Screening crystals of three elements for a chosen minimum direct gap

Goal: among 8 crystals of three elements, a crystal with a minimum direct gap of 5.845 eV (within 0.200 eV). Each candidate was run singly with HSE06 in VASP 6.6.1. Before these runs, the structures had been relaxed using PBE.

Listed below is the mean atomic mass of each candidate, known in advance.

| candidate | structure | mean atomic mass (u) |
|---|---|---|
| LaBO3 | P2_1/m | 39.54 |
| TaInO4 | Cmmm | 59.96 |
| RbLuSe2 | R-3m | 104.59 |
| LiYTe2 | R3m | 87.76 |
| TiGe2O6 | C2 | 32.12 |
| GaBAs2 | P-4m2 | 57.59 |
| Hf2TeS3 | Ima2 | 96.79 |
| TaAlO4 | I-4m2 | 45.32 |

For crystals of three elements, earlier results showed mean atomic mass and minimum direct gap moving in opposite directions: where the mean atomic mass was higher, the minimum direct gap was mostly smaller. The candidates were chosen accordingly.

Run 1 was on TaAlO4. The minimum direct gap came to 3.949 eV. Below target, so the search went to TiGe2O6, whose mean atomic mass of 32.12 u is lower. Result: 5.871 eV. That matched the target of 5.845 eV within the tolerance, and the search among crystals stopped here.